Among 16 crystals that contain titanium, we look for a formation energy of -2.89 eV/atom, within 0.10 eV/atom. Calculations with r2SCAN in the unnamed code test the candidates one after another. Below is the volume per atom of each candidate, taken from earlier calculations.

```
candidate      structure  volume per atom (Å³)
TiWBC                R3m                  10.6
HfTiNbN3            Imm2                  10.7
ZrTi3N4O2           Amm2                  15.0
Ti2Al2RhIrRu2       I4mm                  13.9
SrTiAl2O6         P4/mmm                   9.8
Ti2Pd3MoGe3         Amm2                  15.4
TiTa2NbC4          I-4m2                  10.9
ZrHfTi2N4           P4mm                  10.8
TiGe           NiAs type                  17.9
TiTaN               P3m1                  12.8
Ti2O3               R-3c                  10.3
TiNbCu2            P-6m2                  14.7
TiTa2AlC2       P6_3/mmc                  12.9
ZrTiO4            P4/mmm                  10.1
TiTaNb3Ru5            Pm                  15.5
TiTa3Al2C2          P3m1                  14.1
```

The choice is guided by earlier results. In crystals that contain titanium, a larger volume per atom mostly comes with a higher formation energy.

1. For TiTaN, the first candidate, the calculation gives -1.27 eV/atom.
2. That is too high. So a crystal with a smaller volume per atom comes next: SrTiAl2O6, whose volume per atom is 9.8 Å³. It gives -2.88 eV/atom.

Close enough. This is the crystal with a result near -2.89 eV/atom, and no more candidates are needed.